Calculations with PET-OMAD-S in UPET are used to locate the pressure at which Si2N2O (Cmc2_1) has a density of 2.836 g/cm³, within 0.020 g/cm³. Calculations are available only at 0, 4, 8 and 16 GPa.

The initial run is made at 4 GPa and gives 2.871 g/cm³. It is known that pressure raises the density. Given a result that is too high, the search continued with 0 GPa, which gave 2.775 g/cm³. The search ends without a suitable setting. The target 2.836 g/cm³ lies between the results for the neighbouring settings 0 GPa and 4 GPa, but neither falls within the tolerance. The closest is 4 GPa, with 2.871 g/cm³, and a straight line between the two results reaches the target at about 2.5 GPa.